This search finds the share of Sb replaced by As that gives Al3GaSb3P (Amm2) a formation energy of −0.3858 eV/atom, within 0.0100 eV/atom. Each run is a PET-MAD-S 1.6 calculation in UPET 0.3.1. The accessible settings are limited to 0, 33.3, 66.7 and 100 %.

The search starts at 0 %, which gives −0.3151 eV/atom. An extreme setting was tried first and returned a value above the target. The search continues on the one side left, with 33.3 %, which gives −0.3893 eV/atom. This is within the tolerance, so the search ends.